A search over biaxial strain in the (001) plane for a chosen mean nearest-neighbour distance of ZnCd2S3 (C2)

Calculations with Stillinger-Weber in LAMMPS 22 Jul 2025 were used to determine at which biaxial strain in the (001) plane the mean nearest-neighbour distance of ZnCd2S3 (C2) came to 2.4090 Å, within 0.0010 Å. The calculations were restricted to the settings -1, 0, +1 and +2 %, and no other values were accessible.

The first value obtained, at 0 %, was 2.4208 Å. Because stretching a crystal usually moves its atoms apart, and the value obtained so far was too high, the appropriate next setting was -1 %. It gave 2.4088 Å. Since this fell within the tolerance, the search stopped after two runs. An interpolation between the runs placed exactly 2.4090 Å at about -0.98 %.